The aim is to find the biaxial strain in the (100) plane at which the band gap of Ta2NbVO10 (Pm) comes to 1.32 eV, within 0.01 eV. Calculations with PBE in CP2K 2026.2 are used for this. The structures used were those relaxed previously with r2SCAN, a separate method. Calculations are possible at -1, 0, +1 and +2 % and at no other settings.

The initial run at 0 % gives a value of 1.37 eV. The value is too high, but a single run does not indicate the direction. A second run at -1 % gives 1.44 eV. By a linear estimate from the last two runs, the target lies near +0.7 %. The closest available setting, +1 %, gives 1.31 eV. Since this is within the tolerance, the search is closed, having taken three runs in total.